# Which of the crystals of the NiAs type has the wanted maximum zone-centre phonon frequency without LO shift

Out of 9 crystals of the NiAs type, we want one whose maximum zone-centre phonon frequency without LO shift comes to 420.86 cm⁻¹, with a tolerance of 10.00 cm⁻¹. The maximum zone-centre phonon frequency without LO shift is computed with PBE in GPAW 26.7.0, one candidate after another.

Here are the volumes per atom of the candidates, all from earlier calculations.

```
candidate  volume per atom (Å³)
TaP                        15.9
PtBi                       23.6
CdSe                       23.8
GaSn                       24.9
SnSe                       28.2
FeSe                       16.1
TiSb                       22.1
SiC                         8.5
GaTe                       26.0
```

We can use a trend from earlier results here. For crystals of the NiAs type, those with a larger volume per atom mostly have a lower maximum zone-centre phonon frequency without LO shift.

The first candidate is FeSe, and its maximum zone-centre phonon frequency without LO shift comes out as 201.45 cm⁻¹. The value is below the target, so we go to a smaller volume per atom. SiC, with 8.5 Å³, gives 766.12 cm⁻¹. We are above the target. The next crystal, TaP, has a larger volume per atom (15.9 Å³) and gives 414.58 cm⁻¹. This is the crystal we were looking for, so the search stops here.